This run series determines the biaxial strain in the (0001) plane at which the density of NbW3Se8 (P-6m2) reaches 8.279 g/cm³, within 0.020 g/cm³. Each run is an r2SCAN+rVV10 calculation in the unnamed code. Runs are possible only at the following settings: 0, +1, +2 and +3 %.

The first run is at 0 %. It gives 8.399 g/cm³.

The current value is too high. It is known that stretching a crystal usually lowers its density. The search therefore moves to +1 %, which gives 8.268 g/cm³. The target of 8.279 g/cm³ is reached within the tolerance. The search stops after two runs.